Using VASP and PBE, we look for the biaxial strain in the (100) plane at which the calculated mean nearest-neighbour distance of Zn2CdO3 (Imm2) equals 2.0299 Å, allowing a deviation of 0.0010 Å. Only -0.75, 0, +0.75 and +1.5 % are available as settings for the runs, and any answer must be chosen from among them.

At 0 %, where we start, the calculation gives 2.0362 Å. Since the value is too high and stretching a crystal usually moves its atoms apart, there is no need to test settings on the other side. The next run, at −0.75 %, produces 2.0301 Å. This lies within the tolerance of the target, so the search ends here.